Among 9 crystals that contain lead, I looked for a formation energy of -2.4175 eV/atom to within 0.1000 eV/atom, calculating one candidate at a time with PBEsol in Quantum ESPRESSO 7.5. I started from earlier calculations, which provide the volume per atom of every candidate, as listed below.

```
candidate          volume per atom (Å³)
LiLaPbP2 (Pmmm)                   21.26
PbZrO3 (Pbam)                     14.13
Cd2PbS3 (I-4m2)                   27.80
SnPb4Se3S2 (R-3m)                 26.86
BaPb3F8 (Pm-3m)                   17.64
SiPbC2 (P3m1)                     13.91
MgSnPbS3 (P3m1)                   22.36
MgPbSeC (R3m)                     22.64
SrTi2PbO6 (Amm2)                  12.14
```

To pick the next candidate, I leaned on a pattern seen in earlier results for crystals that contain lead: where the volume per atom is larger, the formation energy is mostly higher as well.

I started with SnPb4Se3S2, which gives -0.5278 eV/atom.

The value is too high, so the next candidate has a smaller volume per atom: BaPb3F8, at 17.64 Å³, giving -2.7337 eV/atom.

Falling short of the target, I turned to a crystal with a larger volume per atom, LiLaPbP2 at 21.26 Å³. It gives -0.7524 eV/atom.

So the trail goes cold. The rule behind my search, read together with the values already in hand, points to a volume per atom somewhere from 17.64 Å³ to 21.26 Å³. None of the untried crystals has one there. Of everything I computed, BaPb3F8 came nearest, with -2.7337 eV/atom.